To find a crystal among 11 crystals of space group I-4 with a shear modulus of 18 GPa (within 2 GPa), I calculated candidates one at a time using PBE in VASP. Earlier calculations give the mean nearest-neighbour distance of every candidate, listed below.

```
candidate   mean nearest-neighbour distance (Å)
MgZnCd2S4                                 2.430
AlPO4                                     1.573
Si9C                                      2.144
Li2CdSiTe4                                2.647
Si9Ge                                     2.372
ZnAl2Se4                                  2.435
LuYV2O8                                   1.839
ZnIn2Se4                                  2.543
ZnHgSiSe4                                 2.393
ZnGa2Se4                                  2.462
LiPbBO4                                   1.646
```

Going by earlier results for crystals of space group I-4, those with a larger mean nearest-neighbour distance mostly have a lower shear modulus. This guides which one to try. I began with AlPO4 and got a shear modulus of 23 GPa. That is too high, so a crystal with a larger mean nearest-neighbour distance comes next: LiPbBO4, whose mean nearest-neighbour distance is 1.646 Å. It gives 34 GPa. Here LiPbBO4 breaks the rule of thumb, moving away from the target, so more than mean nearest-neighbour distance matters. To bring the value down, Si9C is next, as its mean nearest-neighbour distance is larger (2.144 Å). The result is 73 GPa. That moved away from the target for Si9C, so the rule based on mean nearest-neighbour distance clearly has limits. With the last result too high, Li2CdSiTe4 follows (mean nearest-neighbour distance 2.647 Å, which is larger), and it gives 11 GPa. From a linear estimate, the target should be near a mean nearest-neighbour distance of 2.590 Å. Among the remaining crystals, ZnIn2Se4 (2.543 Å) is closest and gives 17 GPa. This crystal matches 18 GPa within tolerance, which ends the search.